**Which of the crystals of the NiAs type has the wanted maximum zone-centre phonon frequency without LO shift**

The question here is which of 10 crystals of the NiAs type has a maximum zone-centre phonon frequency without LO shift of 241 cm⁻¹, within 8 cm⁻¹. The maximum zone-centre phonon frequency without LO shift is calculated with SevenNet-0 in SevenNet, one candidate at a time. For each candidate, the mean nearest-neighbour distance from earlier calculations is as follows.

| candidate | mean nearest-neighbour distance (Å) |
|---|---|
| CoS | 2.323 |
| VS | 2.385 |
| PdTe | 2.822 |
| NiAs | 2.450 |
| TiS | 2.481 |
| CoCu | 2.493 |
| ZrN | 2.339 |
| FePd | 2.661 |
| TaS | 2.524 |
| NbN | 2.225 |

We rely on a trend seen in earlier results for crystals of the NiAs type. Those with a larger mean nearest-neighbour distance mostly have a lower maximum zone-centre phonon frequency without LO shift.

For the first candidate, PdTe, the maximum zone-centre phonon frequency without LO shift comes out as 101 cm⁻¹. Too low. Moving to a smaller mean nearest-neighbour distance, the search takes FePd, at 2.661 Å, which returns 236 cm⁻¹. This crystal is the one the search was for. It took two runs to find it.